Target: minimum direct gap of 5.2 eV ± 0.1 eV among 8 crystals that contain lutetium. Candidates are calculated one by one with HSE03 in the unnamed code. Structures were relaxed beforehand with r2SCAN. The table lists the mean atomic mass, known beforehand, for each candidate.

| candidate | structure | mean atomic mass (u) |
|---|---|---|
| LuScSi2O7 | C2 | 35.3 |
| LuInSi2O7 | C2 | 41.6 |
| Lu3YNi4Sb4 | P-43m | 111.3 |
| LaLuSc2O6 | I-42m | 50.0 |
| LaLuGa2O6 | I-42m | 54.9 |
| LaLuIn2O6 | I-42m | 64.0 |
| LaLuY2O6 | I-42m | 58.8 |
| LuYSi2O7 | C2 | 39.3 |

The choice of candidates follows a trend seen earlier for crystals that contain lutetium. Those with a higher mean atomic mass mostly have a smaller minimum direct gap.

LuScSi2O7 is calculated first and gives 6.4 eV. The result is too high. Moving to a higher mean atomic mass, LaLuGa2O6 at 54.9 u gives 5.1 eV. This crystal is the one that was looked for, and the search ends.